### Tuning the volume per atom of ZrSiO4 (I4_1/amd) by biaxial strain in the (001) plane

Search for the biaxial strain in the (001) plane that brings the volume per atom of ZrSiO4 (I4_1/amd) to 10.709 Å³, within 0.020 Å³. The values are calculated with PBEsol in VASP. Only the following settings are available: -1.5, -0.75, 0, +0.75 and +1.5 %.

First run: 0 %, giving 10.924 Å³. Because stretching a crystal usually gives it more volume and the current value is too high, the next setting to try is -1.5 %. This yields 10.710 Å³. That meets the tolerance, and the search stops after two runs.